Using LDA in ABINIT, we search for the biaxial strain in the (0001) plane at which the volume per atom of BN (P6_3/mmc) comes to 8.331 Å³, allowing a deviation of 0.040 Å³. Our calculations admit no settings other than -2.4, -1.2, 0, +1.2 and +2.4 %.

A first calculation at +1.2 % returns 8.980 Å³. The value so far is too high. Since stretching a crystal usually gives it more volume, the next run moves to −1.2 %, which gives 8.531 Å³. From a linear estimate through the last two points, the target lies at about −2.3 %. At −2.4 %, the closest available setting, the calculation gives 8.313 Å³. The value falls within the tolerance, which concludes the search.

The table below collects the runs just described and keeps the order in which they were carried out.

\begin{tabular}{lr}
\hline
strain (\%) & volume per atom (Å³) \\
\hline
1.2 & 8.980 \\
-1.2 & 8.531 \\
-2.4 & 8.313 \\
\hline
\end{tabular}